We ask at which pressure the volume per atom of BaAlGeH (P3m1) reaches 19.8 Å³, within 0.1 Å³, and answer this with MS2 calculations in GPAW 26.7.0. Runs are available at 0, 2, 4 and 8 GPa and at no other settings.

At 0 GPa, the starting point, the result is 21.3 Å³. The value so far is too high. Since pressure lowers the volume per atom, the next run moved to 4 GPa, which gave 19.8 Å³. This meets the target: at 4 GPa, the result is 19.8 Å³, after two runs in total.